For HfTa2NbN4 (Cmmm), the pressure is sought at which the lattice parameter b equals 8.8671 Å, with a tolerance of 0.0030 Å. The values are obtained from calculations with PBE in VASP. For this purpose, computations are limited to the values 0, 1.5, 3, 4.5 and 6 GPa.

The first run, at 3 GPa, gives 8.8590 Å. The result so far is too low. The relation that pressure usually shortens the lattice parameters determines the side on which the search continues, and the calculation at 0 GPa yields 8.8871 Å. Drawing a straight line through the two most recent runs gives an estimate of about 2.1 GPa. Of the available settings, 1.5 GPa lies nearest, and the run there gives 8.8728 Å. Although the results for the adjacent settings 1.5 GPa and 3 GPa enclose the target of 8.8671 Å, both lie outside the tolerance. Of the two, 1.5 GPa gives the closer value, 8.8728 Å. On a linear interpolation the target would be reached at about 2.1 GPa.

The complete set of runs is given in the table below, in chronological order.

| pressure (GPa) | b (Å) |
|---|---|
| 3 | 8.8590 |
| 0 | 8.8871 |
| 1.5 | 8.8728 |